**Selecting from crystals of space group Pm-3m that contain selenium by band gap**

Among 9 crystals of space group Pm-3m that contain selenium, a crystal with a band gap of 0.28 eV, within 0.06 eV, was sought. Candidates were calculated one after another with PBEsol in CP2K.

For each candidate, the formation energy from earlier calculations is collected in the table below.

```
candidate  formation energy (eV/atom)
Y4PSe3                          -1.85
Cd3PbSe4                        -0.44
CdPb3Se4                        -0.48
Pb4Te3Se                        -0.48
Ba3PbSe4                        -1.62
Sr4Te3Se                        -1.81
BaPb3Se4                        -0.88
Ca4Te3Se                        -1.76
Ba4Te3Se                        -1.82
```

Among crystals of space group Pm-3m that contain selenium, earlier results had shown that a higher formation energy was mostly accompanied by a smaller band gap. I used this to choose the next candidate.

The search began with Sr4Te3Se, which gave 1.86 eV. Since the result was too high, the next candidate was chosen with a higher formation energy. This was Pb4Te3Se (-0.48 eV/atom), which gave 0.00 eV. Since the result was too low, the next candidate was chosen with a lower formation energy. This was BaPb3Se4 (-0.88 eV/atom), which gave 0.27 eV. With this result the crystal being looked for had been found, after three runs.